Finding the biaxial strain in the (001) plane that gives V2AlGaSe8 (C2) a chosen in-plane stress

My aim was to find the biaxial strain in the (001) plane for which the in-plane stress of V2AlGaSe8 (C2) comes to -0.59 GPa with an accuracy of 0.08 GPa. I did this with PBEsol in the unnamed code. Only -1.5, -0.75, +0.75 and +1.5 % could be used as settings in my runs.

At +0.75 %, where I began, the value came out as 0.34 GPa. The value so far was too high. Since more stretching needs more tensile stress, I moved to -1.5 %, which gave -0.77 GPa.

Since the results at -1.5 % and +0.75 % were on either side of the target, my next run was at -0.75 %, in between. The result was -0.37 GPa. Neither -1.5 % nor -0.75 % gives a result within the tolerance of the target, although the target of -0.59 GPa lies between their results and the two settings are neighbours. The best I could get was -0.77 GPa with -1.5 %. A straight line between the two results reaches the target at roughly -1.16 %.